### Thickness of a film with (110) faces needed for a chosen electron affinity in Cs2SnCl6 (Fm-3m)

At which thickness of a film with (110) faces does the electron affinity of Cs2SnCl6 (Fm-3m) reach 3.46 eV, within 0.03 eV? We answer this with HSE06@PBE calculations in GPAW 26.7.0. The structures were relaxed beforehand with r2SCAN. We can only run the calculations at 3.7, 7.3, 11 and 14.6 Å.

We start at 14.6 Å. The result is 4.13 eV. The first run used an end setting and gave a value that was too high. Only settings on one side remain. The next is 11 Å, which gives 4.05 eV. That is closer, but not there yet. Going further, to 7.3 Å, gives 3.85 eV. The last step went the right way but not far enough. The next run, at 3.7 Å, gives 3.47 eV. This is within the tolerance, so the search ends.